Setting the share of Sn replaced by Ti to reach a chosen lattice parameter a in SnO2 (rutile)

For SnO2 (rutile), we search for the share of Sn replaced by Ti that brings the lattice parameter a to 4.69 Å. A result within 0.01 Å counts as a match. The method is HSE12s, and the program is the unnamed code. Only the following settings are possible for the runs: 0, 25, 50, 75 and 100 %.

We start at 0 %. The result is 4.73 Å. The search started at one end of the range, and the result was too high. That leaves only the settings on one side. I chose 50 % for the next run. The result was 4.64 Å.

The last two runs give a linear estimate of about 22 %. The nearest available setting is 25 %. It gives 4.68 Å. This is within the tolerance of the target, so the search ends.